In this part I wanted to find out which of 11 crystals that contain selenium has an effective hole mass of 0.68 mₑ, within 0.02 mₑ. I calculated the effective hole mass for one candidate at a time with r2SCAN in VASP 6.6.1. The following table shows the band gap of the candidates, as known from earlier calculations.

```
candidate,structure,band gap (eV)
ZnAlAsSe,R3m,2.00
Mg2GaAgSe4,Pmn2_1,2.06
MgZnPbSe3,P3m1,1.37
ZnGa4CdSe8,C2,1.93
Mg5ZnSe6,Cmmm,1.14
AlCdSbSe,R3m,0.88
TaCu3SeS3,R3m,2.00
Ge4SnTe2Se3,I4mm,0.38
Zn2SnTe2Se,Cm,0.35
Mg2SeS,Cm,3.59
Na12Zn2SeS7,P3m1,2.64
```

I chose the next candidate based on earlier results for crystals that contain selenium, where a larger band gap usually comes with a larger effective hole mass.

I began the search with Zn2SnTe2Se and obtained 0.43 mₑ. To bring the result up, I went to MgZnPbSe3, which has a larger band gap (1.37 eV). Its result was 0.68 mₑ. That meets the target of 0.68 mₑ within the tolerance, so this is the crystal I wanted, found after two runs.